Matching a required band gap within a set of crystals that contain boron

Target: a band gap of 5.030 eV, within 0.300 eV, among 16 crystals that contain boron. Each candidate is calculated with HSE06 in the unnamed code, one after the other. These calculations start from structures relaxed with another method, PBE.

The mean atomic mass of each candidate is already known and is listed below.

```
candidate  structure  mean atomic mass (u)
AlBO3           R-3c                    17
AlInB2Sb4      P-4m2                    81
AuBO2           R-3m                    60
GaB2Sb2As       P3m1                    68
BN          wurtzite                    12
Mg6Zn2BN      P4/mmm                    30
Y2Al3BN6        P3m1                    29
In3B2N5          R3m                    44
B6As            R-3m                    20
VMnB2S6          R-3                    32
B2AsN           P3m1                    28
InB3O6            C2                    24
GaBO3           R-3c                    26
VMnB2Se6         R-3                    60
FePdB2        Pmn2_1                    46
Zn2Fe6BN      P4/mmm                    49
```

Among crystals that contain boron, a higher mean atomic mass mostly goes with a smaller band gap, according to earlier results. This guides the choice of candidates.

First calculated is In3B2N5. Its band gap comes out as 1.381 eV. To raise the result, the search moves to a lower mean atomic mass, choosing AlBO3 (17 u). Its result is 7.831 eV. Linear estimate from the last two results: a mean atomic mass of about 29 u. Nearest candidate left: Y2Al3BN6, with 29 u, giving 2.857 eV. From the last two results, a linear estimate puts the target at about 24 u in mean atomic mass. Among those left, InB3O6 is nearest at 24 u, and its result is 4.968 eV. This crystal is the one that was looked for, and the search ends after four runs.